**Finding the pressure at which BP (zinc blende) has a desired width of the top valence band**

The aim was to find the pressure at which BP (zinc blende) attained a width of the top valence band of 5.39 eV within 0.01 eV. Calculations were performed with PBE in the unnamed code. Only the settings -2, -1, 0, 4.2, 9, 18, 30, 45 and 60 GPa were available for the calculations.

The first run, at 0 GPa, gave 5.43 eV. The value so far was too high, so a second calculation was performed at 30 GPa to determine the direction. This gave 6.28 eV. A linear estimate based on the last two runs gave about -1.4 GPa, and the next calculation was made at the nearest setting, -1 GPa. It gave 5.39 eV. This value fell within the tolerance, so the search was concluded after three runs.